Which biaxial strain in the (11-20) plane yields the wanted strain normal to the plane in BN (wurtzite)

At what biaxial strain in the (11-20) plane does the strain normal to the plane of BN (wurtzite) reach 0.16 %, within 0.03 %? Calculations with PBEsol in VASP 6.6.1 answer this. Calculations can be done for -1.6, -0.8, +0.8 and +1.6 % and for no other setting.

The first setting tried is -1.6 %. It yields 0.37 %. Current value: too high. Because a crystal that is stretched in a plane usually gets thinner across it, we move to +0.8 %. Result: -0.16 %. Assuming a straight line through the last two runs, the target falls at about -0.65 %. The nearest setting, -0.8 %, gives 0.18 %. This meets the target, 0.16 %, within the tolerance. The search took three runs.